The task is to identify which of 14 crystals of two elements reaches a formation energy of −0.873 eV/atom within 0.100 eV/atom. Calculations with HSE06 in VASP 6.6.1 treat one candidate at a time.

The candidates and their known mean atomic mass are listed in the table below.

| candidate | structure | mean atomic mass (u) |
|---|---|---|
| PbTe | NiAs type | 167.4 |
| AuSn | CsCl type | 157.8 |
| SiO2 | P6_222 | 20.0 |
| Ga2Se3 | Cc | 75.3 |
| InSb | wurtzite | 118.3 |
| HfO2 | Pca2_1 | 70.2 |
| MgS | P6_3mc | 28.2 |
| In3Ru | P4_2/mnm | 111.4 |
| Nb3Pt | Pm-3n | 118.4 |
| SnO2 | Fd-3m | 50.2 |
| SnO2 | P6_322 | 50.2 |
| CuAg | CsCl type | 85.7 |
| Cu3Sn | Fm-3m | 77.3 |
| ZnSe | R3m | 72.2 |

For crystals of two elements, earlier results indicate that the mean atomic mass and the formation energy mostly rise together: a higher mean atomic mass tends to accompany a higher formation energy. The choice of candidates follows this. The first candidate is InSb, with a formation energy of −0.220 eV/atom. The result lies above the target. The search therefore moves to CuAg, whose mean atomic mass is lower at 85.7 u, and obtains 0.091 eV/atom. The result for CuAg moved away from the target, against the rule of thumb, so the mean atomic mass does not account for everything. The search continues. To bring the value down, the next candidate is SnO2 (P6_322), with a lower mean atomic mass of 50.2 u. Its result is −1.338 eV/atom. A straight line through the previous two results reaches the target at a mean atomic mass of about 61.8 u. Calculating HfO2, the closest remaining candidate at 70.2 u, gives −3.733 eV/atom. Against the rule of thumb, the result for HfO2 lies further from the target. The mean atomic mass alone does not determine the outcome, so the search proceeds. To raise the value, the next candidate is Cu3Sn, with a higher mean atomic mass of 77.3 u. Its result is −0.016 eV/atom. To bring the value down, the next candidate is ZnSe, with a lower mean atomic mass of 72.2 u. Its result is −0.868 eV/atom. With this result the search for a crystal matching −0.873 eV/atom is complete.